### Rb2TeO3 (C2/m): finding the biaxial strain in the (010) plane that gives the wanted in-plane stress

We want the in-plane stress of Rb2TeO3 (C2/m) to be −0.898 GPa, give or take 0.070 GPa. The setting we change is the biaxial strain in the (010) plane. Each run is a PET-OMAD-S calculation in UPET. Pick from -2, -1, +1 and +2 %. Those are the only settings we can run.

The first run, at +2 %, gives 0.631 GPa. The last value was too high. Since more stretching needs more tensile stress, the right move is toward +1 %. The result there is 0.343 GPa. That step went the right way, but not far enough. The next run is at −1 %, further on. It gives −0.409 GPa. Using a straight line through the last two runs, we expect the target near −2.3 %. The closest setting is −2 %, and it gives −0.853 GPa. This is close enough to the target of −0.898 GPa, and we stop after four runs.